### Determination of the biaxial strain in the (001) plane at which Si5Sn (I-4m2) attains a given strain normal to the plane

Calculations with LDA in CP2K are used to determine the biaxial strain in the (001) plane at which the strain normal to the plane of Si5Sn (I-4m2) equals 1.06 %, within 0.20 %. Calculations can be carried out at the following settings only: -3, -1.5, +1.5 and +3 %.

A starting value of 2.36 % is obtained at -3 %. It is known that a crystal that is stretched in a plane usually gets thinner across it. With the current value too high, the setting is therefore moved to +1.5 %, and -1.21 % is obtained. The linear estimate from the last two runs is about -1.4 %. Since -1.5 % is the nearest available setting, it is chosen, and it gives 1.19 %. This value is accepted, as it lies within the tolerance of the target.